Target for Sr (bcc): a pressure of -1.0 GPa, within 0.1 GPa. I change the volume per atom and calculate each setting with RPBE in VASP. Runs are possible at 53.287, 55.604, 57.921, 62.555 and 64.871 Å³ and at no other setting.

Run 1 at 53.287 Å³: 1.0 GPa. Result is too high. From physics, a smaller volume means a higher pressure. Next I ran 57.921 Å³, and it gave 0.0 GPa. Drawing a straight line through the last two points puts the target near 62.6 Å³. At 62.555 Å³, the nearest available, the result is -0.7 GPa. The linear estimate from the last two runs is about 64.5 Å³. I used 64.871 Å³, the closest setting, and got -1.0 GPa. That matches -1.0 GPa within tolerance. Done.